The goal is to find, among 15 crystals of space group P4mm, a crystal with a volume per atom of 10.482 Å³. A deviation of 0.500 Å³ is accepted. The volume per atom of each candidate is computed separately with PBE in VASP 6.6.1. The table below lists the mean atomic mass of each candidate, which is already known.

```
candidate   mean atomic mass (u)
PdRuSiGe                      77
V2CrWN2                       61
NaHf2BiO6                     68
ZrHfCu6B                      74
HgSn2N2                       93
Mn3Co3Ni4                     58
Ba2Pd4Bi3P                   136
TiCu2W                        90
TiPdPt2                      136
Zn2GeSbP                      71
MnAlCoCu                      51
VInAg2O5                      51
HfTi2Pb3O9                    69
AlNiAgPt                      97
SrNbRu2Si2                    73
```

The choice of candidates follows a trend seen in earlier results for crystals of space group P4mm. In these, a higher mean atomic mass usually comes with a larger volume per atom.

1. We start with ZrHfCu6B. The calculation gives 13.685 Å³.
2. Too high, so we move to a lower mean atomic mass. The candidate is Mn3Co3Ni4, at 58 u. The calculation yields 10.978 Å³.

This crystal fulfils the target of 10.482 Å³. The search is complete.